**Share of Ba replaced by Sr and the lattice parameter a of BaFeO3 (cubic perovskite)**

Sought here is the share of Ba replaced by Sr at which BaFeO3 (cubic perovskite) attains a lattice parameter a of 3.943 Å, within 0.005 Å, as calculated with HSE06 in the unnamed code. For this search, the permitted settings are 0, 33.3, 66.7 and 100 % and no others.

Starting at 33.3 %, the calculation yields 3.906 Å.

With the value below the target and only one run so far, a second run at 0 % is needed. It yields 3.941 Å.

Since the result falls within the tolerance of the target, the search ends.